Dependence of the mean nearest-neighbour distance of Hf4Se7S (Cm) on the biaxial strain in the (100) plane

To find the biaxial strain in the (100) plane for which the mean nearest-neighbour distance of Hf4Se7S (Cm) is 2.621 Å (within 0.002 Å), I ran a series of PBE+D3(BJ) calculations in GPAW 26.7.0. Only -2.4, -1.2, 0, +1.2 and +2.4 % can be used as settings.

A first run at 0 % results in 2.635 Å. I found the value to be too high. As stretching a crystal usually moves its atoms apart, the next setting to try was -2.4 %, and it gave 2.618 Å. Since the results at -2.4 % and 0 % bracket the target, the next run was at -1.2 %, between the two. It yields 2.626 Å. The neighbouring settings -2.4 % and -1.2 % give results on either side of the target of 2.621 Å, and no setting between them is available. Neither result lies within the tolerance. The closest is -2.4 %, with 2.618 Å, and a straight line through both results meets the target near -1.9 %.